The aim is to find the strain along [100] under uniaxial stress at which TiAl (P4/mmm) has a maximum zone-centre phonon frequency without LO shift of 267.62 cm⁻¹, within 0.50 cm⁻¹. Method: MACE-MPA-0 in MACE. The available settings are -2, -1, 0, +1 and +2 %, and no others can be run.

A run at 0 % yields 272.98 cm⁻¹.

The result is too high, and a single run cannot tell which way to move. At -2 % it is 267.32 cm⁻¹.

This is within the tolerance of the target, so the search ends.

By interpolation, 267.62 cm⁻¹ itself corresponds to about -1.89 %.